**Matching a required formation energy within crystals that contain cadmium**

Target: formation energy of -2.379 eV/atom (tolerance 0.050 eV/atom). Candidates: 12 crystals that contain cadmium. Method: LDA, SIESTA, one candidate per run. The candidates and their known mean atomic mass:

| candidate | structure | mean atomic mass (u) |
|---|---|---|
| AlCd2AgTe4 | I-42m | 108.8 |
| AlCdAgHgTe4 | I-4 | 119.8 |
| LiCd2Ag3 | P-3m1 | 92.6 |
| CdSnPb | Fmmm | 146.1 |
| Cd2TeSe | Pmn2_1 | 107.8 |
| Zn2Cd2TeSeS2 | Amm2 | 78.3 |
| CdSiN2 | R3m | 42.1 |
| CdHgS2 | P3m1 | 94.3 |
| ZnCd3O4 | P-6m2 | 58.3 |
| Be3CdO4 | Pm | 25.4 |
| LiCd | Fd-3m | 59.7 |
| ZnCd3Te3Se | R3m | 108.0 |

The choice of the next candidate follows a trend seen in earlier results for crystals that contain cadmium: a higher mean atomic mass mostly comes with a higher formation energy.

First calculated: CdSiN2, with a formation energy of -0.559 eV/atom.

Too high. Next candidate with a lower mean atomic mass: Be3CdO4 (25.4 u), result -2.376 eV/atom.

This crystal fits the search, which ends after two runs.